## A crystal with a set effective electron mass, sought among crystals of space group P3m1

Using PBE in CP2K, we calculate the effective electron mass of one candidate after another from 12 crystals of space group P3m1 until one comes within 0.010 mₑ of 0.052 mₑ. Previous calculations provide the band gap of each candidate, and the table below gathers them together.

```
candidate   band gap (eV)
Na2AuBr2Cl           1.16
CdPbTeSe             0.68
ZnCd7Se8             0.51
MgZnCd2S4            1.46
YInO3                1.75
Mg6TeSe5             1.39
AlIn2AsP2            0.42
Al2CS                1.68
YAlN2                1.72
CsK3Pt2C4            1.01
GaInBN3              0.68
Zn6Hg2SeS7           0.73
```

Since earlier results for crystals of space group P3m1 show the effective electron mass mostly to be larger when the band gap is larger, the candidates are chosen with this in mind.

1. The search begins with YInO3, for which the calculation gives 0.292 mₑ.
2. That is too high, so the next candidate is a crystal with a smaller band gap: Zn6Hg2SeS7, whose band gap is 0.73 eV. It gives 0.108 mₑ.
3. From the last two results, a straight line suggests a band gap of about 0.42 eV. The remaining candidate closest to this is AlIn2AsP2 (0.42 eV), giving 0.050 mₑ.

This crystal meets the requirement, and the search is complete.